The question is which of 12 crystals that contain bismuth reaches a formation energy of −0.46 eV/atom within 0.10 eV/atom. Each candidate gets its own MACE-MPA-0 calculation in MACE 0.3.16.

Below is the mean nearest-neighbour distance of each candidate, taken from earlier calculations.

```
candidate,structure,mean nearest-neighbour distance (Å)
NaBiTeSe,P3m1,2.8503
AuRhBi4,I422,3.0397
Bi3As5Te6,Pm,2.8349
NbPb2BiO6,Amm2,2.0887
ScBiO3,R32,2.1917
LaGa2BiO6,P-3m1,2.0339
NaLaBiI,P4/mmm,3.2805
Bi2Sb2Te3Se3,Pm,2.7811
TaBiO4,P2/c,2.0250
LaAl4Bi3O12,Im-3m,2.0633
KSrNbBiO6,F-43m,2.2285
Ca2Bi2O5,P2_1/c,2.1749
```

In earlier results for crystals that contain bismuth, the mean nearest-neighbour distance and the formation energy mostly rise together, with a larger mean nearest-neighbour distance usually meaning a higher formation energy. This guides my choice.

I start with ScBiO3, which gives −2.45 eV/atom. That is too low, so I take a crystal with a larger mean nearest-neighbour distance: AuRhBi4, with 3.0397 Å. It gives −0.03 eV/atom. Drawing a straight line through the two most recent results, the target corresponds to a mean nearest-neighbour distance of roughly 2.8890 Å. Of the candidates left, NaBiTeSe (2.8503 Å) is nearest, and its result is −0.47 eV/atom. So this is the one, found after three runs.